The question addressed here is which pressure yields a density of 3.443 g/cm³ for Li4Cd2GeSnS8 (Pm), within 0.008 g/cm³. It is answered by PBEsol calculations in the unnamed code. The settings accessible to the calculations are restricted to 0, 0.5, 1 and 2 GPa.

The initial run is performed at 0 GPa and gives 3.362 g/cm³. Because pressure raises the density, and the current value is too low, the search was moved to 0.5 GPa. There, 3.404 g/cm³ was obtained. A straight line through the last two results reaches the target at about 0.96 GPa. The nearest available setting, 1 GPa, gives 3.444 g/cm³. The target value, 3.443 g/cm³, is thus reached within the tolerance, and the search was stopped.